I looked for a crystal among 9 point defects in crystals that contain sulfur with a maximum gap near the Fermi level of 0.456 eV, give or take 0.008 eV. Each candidate was calculated in turn with PBE+D3(BJ) in GPAW. I collected the change in volume per atom of the candidates from earlier calculations in this table:

```
candidate   crystal structure                                                              defect  change in volume (%)
W3MoSe3S5                  Cm                                                               10% P                  -0.8
ZrHfSnS6                 P3m1                                          Bi-doped, cell of 36 atoms                   2.1
GaIn3Se3S                P3m1                                          Zn-doped, cell of 32 atoms                  -1.1
HfS2                CdI2 type                                           P-doped, cell of 27 atoms                  -1.6
WMo3Se2S6                Pmm2                                          Br-doped, cell of 24 atoms                   0.0
Sn2SeS3                  P3m1  Br-doped, +1% biaxial strain in the (0001) plane, cell of 24 atoms                   1.3
WSeS                    P-6m2                                          Sb-doped, cell of 36 atoms                   1.4
Sn2Se3S                  P3m1                                           N-doped, cell of 24 atoms                  -4.3
W2Mo2Se3S5               P3m1                                          Cl-doped, cell of 36 atoms                  -0.2
```

In earlier results for point defects in crystals that contain sulfur, the maximum gap near the Fermi level is mostly larger when the change in volume per atom is larger. This trend guides the choice.

The search starts at Bi-doped ZrHfSnS6, whose maximum gap near the Fermi level is 0.809 eV. To bring the value down I chose Zn-doped GaIn3Se3S, with a smaller change in volume per atom (-1.1 %). It gives 0.356 eV. Linear estimate: change in volume per atom of about -0.4 %. Nearest candidate left: Cl-doped W2Mo2Se3S5 (-0.2 %), result 0.539 eV. Drawing a straight line through the last two results points to a change in volume per atom near -0.6 %. I ran W3MoSe3S5 with 10% P, with -0.8 %, and got 0.457 eV. This crystal fits the target within the tolerance, and I stopped the search after four runs.